**Which strain along [1-100] under uniaxial stress gives MoTe2 (P6_3/mmc) the band gap we want**

What strain along [1-100] under uniaxial stress puts the band gap of MoTe2 (P6_3/mmc) at 0.57 eV? Within 0.01 eV is good enough. We try settings one by one with vdW-DF-cx in SIESTA. Runs are possible at 0, +1.2, +2.4 and +3.6 %. That's the full list.

Let's begin at 0 %. We get 0.63 eV. The first run used the extreme setting. Its value came out too high. That leaves one direction. We try +1.2 % and get 0.60 eV.

Draw a straight line through the last two runs. It hits the target at about +2.4 %. The nearest setting we can use is +2.4 %. There we get 0.57 eV. That is within the tolerance. We stop here.

To sum up, here are all the runs in the order we made them.

| strain (%) | band gap (eV) |
|---|---|
| 0 | 0.63 |
| 1.2 | 0.60 |
| 2.4 | 0.57 |